The aim is to find the strain along [0001] under uniaxial stress at which the band gap of BeO (wurtzite) reaches 9.52 eV, to within 0.02 eV. The band gap is calculated with HSE06@PBE in GPAW 26.7.0. Each structure had first been relaxed with PBEsol. Calculations are available only at the following settings: -3, -1.5, 0, +1.5 and +3 %.

The first setting tried is +3 %, and the value there is 9.18 eV. The search proceeds to +1.5 % and obtains 9.37 eV. This follows from the first run, made at the edge of the range, having returned too low a value, which left only one side to explore.

Drawing a straight line through the last two results gives about +0.3 % for the target. The run is made at 0 %, the nearest available setting, and yields 9.51 eV. As this falls within the tolerance, the search is complete.